**Strain along [11-20] under uniaxial stress as a means of setting the mean nearest-neighbour distance of TiZn2 (P6_3/mmc)**

The aim is to find the strain along [11-20] under uniaxial stress at which TiZn2 (P6_3/mmc) has a mean nearest-neighbour distance of 2.6332 Å, to within 0.0008 Å. Calculations were carried out with PET-OMat-S in UPET. Runs can be carried out at -1.5, -1, -0.5 and 0 % and at no other settings.

At -1 %, the initial calculation yields 2.6244 Å. The result up to this point is too low. Given that stretching a crystal usually moves its atoms apart, the setting 0 % is taken next, and it gives 2.6332 Å. The tolerance is satisfied with this run, which concludes the search after two runs.